This record addresses the following question: at which strain along [0001] under uniaxial stress does the band gap of BiSbTe2Se (R3m) reach 0.228 eV, within 0.002 eV? The answer is determined by calculations with GLLB-SC in GPAW. The crystal structures were relaxed beforehand with PBE+D3(BJ). Results exist for the settings -2.4, -1.2, 0, +1.2 and +2.4 % only. Intermediate settings were not computed.

The first run, at -2.4 %, gives 0.223 eV. A value that is too low at the outermost setting leaves only one direction open. This was the outcome of the first run, and the search continued with 0 %, which gave 0.234 eV. On a straight line through the last two results, the target lies at approximately -1.3 %. At -1.2 %, the closest available setting, the value is 0.224 eV. The search ends without a match. Settings -1.2 % and 0 % are neighbours, and their results bracket 0.228 eV, yet both fall outside the tolerance. Linear interpolation places the target at roughly -0.7 %. The nearest result is that of -1.2 %, namely 0.224 eV.

The following table gives all runs described above, in the order in which they were made.

```
strain (%),band gap (eV)
-2.4,0.223
0,0.234
-1.2,0.224
```